Here, 10 crystals that contain ruthenium are candidates for a density of states near the Fermi level of 1.091 states/eV per atom, with a tolerance of 0.040 states/eV per atom. Their densities of states near the Fermi level are calculated singly with PBEsol, run in FLEUR, until one fits. The crystal structures used here had previously been relaxed with PBE. Each candidate's mean atomic mass is known from the outset and appears in the table below.

| candidate | mean atomic mass (u) |
|---|---|
| Ru4SiGe (P-6m2) | 84.17 |
| NiPtRu2 (P2/m) | 113.98 |
| LiGa2Ru (Heusler) | 61.86 |
| TiNi3Ru3W (Pmm2) | 88.87 |
| PdRuGe (P4/nmm) | 93.37 |
| IrRu2 (Immm) | 131.45 |
| HfRu2N3 (P-3m1) | 70.44 |
| AlCoAgRu (F-43m) | 73.71 |
| Al3CoNiRu (P3m1) | 49.94 |
| RuPbO3 (R3m) | 71.25 |

Previous results for crystals that contain ruthenium reveal that the mean atomic mass and the density of states near the Fermi level tend to rise together, those with a higher mean atomic mass mostly having a higher density of states near the Fermi level. This helps to narrow the search. The first candidate is LiGa2Ru, whose density of states near the Fermi level comes out as 0.425 states/eV per atom. With the value below the target, PdRuGe is chosen for its higher mean atomic mass of 93.37 u. Its result is 1.321 states/eV per atom. The target should lie near a mean atomic mass of 85.28 u, by a straight line through the last two results. Ru4SiGe has 84.17 u, the nearest value left. The calculation gives 1.375 states/eV per atom. With Ru4SiGe, the value moved in the wrong direction, a reminder that the mean atomic mass is only a rough guide. The search proceeds. With the value above the target, HfRu2N3 is chosen for its lower mean atomic mass of 70.44 u. Its result is 0.652 states/eV per atom. Linear estimation gives a mean atomic mass of about 78.78 u for the target. Among the candidates left, AlCoAgRu lies nearest at 73.71 u, and its result is 1.079 states/eV per atom. With this value close to 1.091 states/eV per atom, the search has found its crystal after five runs.